Target for WMoSe2S2 (R3m): a density of 7.72 g/cm³, within 0.03 g/cm³. I change the pressure and calculate each setting with GFN1-xTB in tblite. I can only run the calculations at 0, 1, 2 and 3 GPa.

First setting tried: 3 GPa. Result: 8.02 g/cm³. Result is too high. From physics, pressure raises the density. Next I ran 2 GPa, and it gave 7.91 g/cm³. A straight line through the last two runs reaches the target at about 0.3 GPa. The nearest setting available is 0 GPa, which gives 7.64 g/cm³. The last two runs, joined by a straight line, point to about 0.6 GPa. The closest I can take is 1 GPa, which gives 7.78 g/cm³. End of search, no setting found. The results for the neighbouring settings 0 GPa and 1 GPa bracket 7.72 g/cm³, yet both miss the tolerance. Best is 1 GPa, giving 7.78 g/cm³. By linear interpolation the target would sit near 0.6 GPa.